Among 10 crystals that contain nitrogen, we look for one whose minimum direct gap equals 2.12 eV within 0.20 eV. Quantum ESPRESSO 7.5 calculates the minimum direct gap at the LDA level for one candidate at a time.

Below, the table shows the mean atomic mass already available for all candidates.

| candidate | mean atomic mass (u) |
|---|---|
| ScGaN2 (C2/m) | 35.7 |
| PNO (I2_12_12_1) | 20.3 |
| Hf2GeN4 (P2_1/m) | 69.4 |
| Ge3N4 (I-43d) | 39.1 |
| AlB5N6 (R3) | 13.8 |
| YGaN2 (R-3m) | 46.7 |
| HfGe5N8 (R-3m) | 46.7 |
| YScAlN3 (P3m1) | 33.8 |
| AlIn5N6 (P31m) | 57.1 |
| Ga3PN2 (Imm2) | 44.7 |

Earlier results for crystals that contain nitrogen show that a higher mean atomic mass mostly goes with a smaller minimum direct gap. This guides the choice of the next candidate.

The first candidate is PNO, with a minimum direct gap of 5.52 eV.

Too high. The next choice is YGaN2, with a higher mean atomic mass of 46.7 u, and it returns 2.15 eV.

The result lies within the tolerance, so this is the crystal we look for, found after two runs.